For KBr (rock salt), the pressure giving a heat capacity at 300 K of 24.4 J/(K·mol of atoms) within 0.1 J/(K·mol of atoms) is searched for, using PBEsol as implemented in Quantum ESPRESSO. The settings considered here are restricted to 0, 1.5, 3 and 6 GPa.

An initial run is made at 0 GPa and results in 25.9 J/(K·mol of atoms). Since the result at the outermost setting already exceeded the target, only settings on one side were left. The calculation was then repeated with 3 GPa, which gave 24.8 J/(K·mol of atoms). The previous step fell short in the right direction. The next run is therefore made at 6 GPa, giving 24.4 J/(K·mol of atoms). The target is thus reached within the tolerance, and the search was completed after three runs.